The Fermi velocity of CoIr2Ru (C2/m) is to be brought to 4.169 ×10⁵ m/s, within 0.001 ×10⁵ m/s, by choosing the biaxial strain in the (001) plane. PBE calculations in VASP 6.6.1 are used. Calculations are available only at -1.6, -0.8, 0, +0.8 and +1.6 %.

The first run, at 0 %, gives 4.153 ×10⁵ m/s.

This lies below the target. To find the direction, a run at −1.6 % follows. It yields 4.169 ×10⁵ m/s.

This is close enough to the target. The search took two runs in all.